Which of 10 crystals that contain sulfur has a minimum direct gap of 6.792 eV, within 0.100 eV? We calculate minimum direct gap for one candidate at a time, at the r2SCAN level with VASP. All structures had previously been relaxed at the PBE level.

The mean atomic mass of each candidate is already known and listed below.

```
candidate,mean atomic mass (u)
HfAg2WS6 (R3),77.04
GeSeS (Cc),61.22
InS (Pnnm),73.44
CaTiSO2 (P4/mmm),30.40
Na2LaLuS4 (C2/m),61.01
Mg6SeS5 (P3m1),32.09
ScInS3 (Cm),51.19
Zn2SeS (P-4m2),60.45
BaHfS3 (P6_3/mmc),82.40
Li2SO4 (P2_1/c),15.71
```

The choice of candidates relies on a trend from earlier results for crystals that contain sulfur: a higher mean atomic mass mostly goes with a smaller minimum direct gap. We begin with ScInS3, obtaining 1.527 eV. Next is Li2SO4, whose mean atomic mass of 15.71 u is lower. Its result is 6.753 eV. Since this agrees with the target of 6.792 eV, the search ends with this crystal.